### Matching a required formation energy within a set of crystals that contain bromine

Among 8 crystals that contain bromine, one is sought whose formation energy equals -1.54 eV/atom within 0.03 eV/atom. The candidates are calculated one after the other with PET-OMAD-S+D3(BJ) in UPET 0.3.1.

The values of volume per atom from earlier calculations are collected in the following table.

```
candidate            volume per atom (Å³)
Cs2Pb2Br3Cl3 (Fmmm)                36.512
Be2BrCl3 (Cm)                      21.807
WPBr (R3m)                         18.062
ScNbP2Br2 (Pm)                     21.530
LiBr (wurtzite)                    23.176
K4I2BrCl (P2_1/m)                  35.063
LiBr (zinc blende)                 23.155
CsPbBr3 (Pnma)                     34.267
```

The choice is guided by earlier results for crystals that contain bromine: where the volume per atom is larger, the formation energy mostly takes a smaller value.

The search begins with WPBr. Its formation energy is calculated to be -0.20 eV/atom.

As the value exceeds the target, the next candidate should have a larger volume per atom. This is K4I2BrCl, at 35.063 Å³, which gives -1.89 eV/atom.

The value is too low. Taking CsPbBr3 next, whose volume per atom is 34.267 Å³ and thus smaller, gives -1.54 eV/atom.

This lies within the tolerance, and the crystal is accordingly the one sought.